# Finding the pressure at which InCuC2O6 (R-3) reaches a target minimum direct gap

The question is at which pressure the minimum direct gap of InCuC2O6 (R-3) reaches 0.396 eV, within 0.005 eV. We answer it with PBEsol calculations in the unnamed plane-wave code. The available runs are at 0, 1.5, 3 and 4.5 GPa only.

Starting from 0 GPa, we obtain 0.319 eV. The first run used a setting at the end of the range. Its result was too low. Only settings on one side remain. The next run uses 1.5 GPa. It gives 0.350 eV. That step went the right way but not far enough, so we go on to 4.5 GPa. It gives 0.406 eV. The runs at 1.5 GPa and 4.5 GPa enclose the target. A run at 3 GPa, between them, gives 0.380 eV. The two neighbouring settings 3 GPa and 4.5 GPa give results on either side of 0.396 eV, and both are outside the tolerance. 4.5 GPa is the nearer of the two, with 0.406 eV. If we connect the two results with a straight line, it meets 0.396 eV at about 3.9 GPa.